# Adjustment of biaxial strain in the (001) plane to obtain a prescribed band gap for SrSe (rock salt)

The target is a band gap of 2.177 eV for SrSe (rock salt), with an accepted deviation of 0.004 eV. The required biaxial strain in the (001) plane is found from a series of optB88-vdW calculations in CP2K 2026.2. Runs are possible at the following settings only: -3, -1.5, 0, +1.5 and +3 %.

The search is started at 0 %, where 2.166 eV is found.

This value is below the target. Since the direction of the required change cannot be inferred from a single run, a second run is made at +3 %, which gives 2.209 eV.

The runs at 0 % and +3 % lie on either side of the target, so an intermediate setting of +1.5 % is used. This gives 2.187 eV.

A setting within the tolerance is not found. The results for the adjacent settings 0 % and +1.5 % lie on either side of the target of 2.177 eV, each outside the tolerance. Of the two, +1.5 % is closer, at 2.187 eV. The target is estimated to be reached at about +0.8 % by a straight line between them.